# Adjusting the strain along [0001] under uniaxial stress to set the minimum direct gap of Si3N4 (P6_3/m)

Using PBEsol in CP2K 2026.2, we look for the strain along [0001] under uniaxial stress that gives Si3N4 (P6_3/m) a minimum direct gap of 4.7 eV, within 0.1 eV. The crystal structures had been relaxed beforehand with another method, r2SCAN. We are restricted to the settings -2, -1, 0, +1 and +2 %, since these are the only ones for which calculations can be run.

The search starts at 0 %, where the calculation gives 4.4 eV. Too low, then. To learn which way the value moves, a second run is made at -2 %, yielding 4.7 eV. This is close enough to the target, and no further run is needed.